At what biaxial strain in the (0001) plane does the minimum optical phonon frequency of ZrMo2O8 (P-3m1) come to 45 cm⁻¹, within 1 cm⁻¹? To find out, we ran PBE+D3(BJ) calculations in VASP 6.6.1 at several settings. Because runs can only be done at -0.75, 0, +0.75 and +1.5 %, the question has to be settled at one of these settings.

At +0.75 %, the first calculation yields 41 cm⁻¹. That is below the target. To see which way the value moves, we also ran at +1.5 % and obtained 47 cm⁻¹. Between the neighbouring settings +0.75 % and +1.5 % the result passes the target of 45 cm⁻¹, yet neither of them lands within the tolerance. The closest we can get is +1.5 %, which gives 47 cm⁻¹. A linear estimate between the two places the target at about +1.25 %.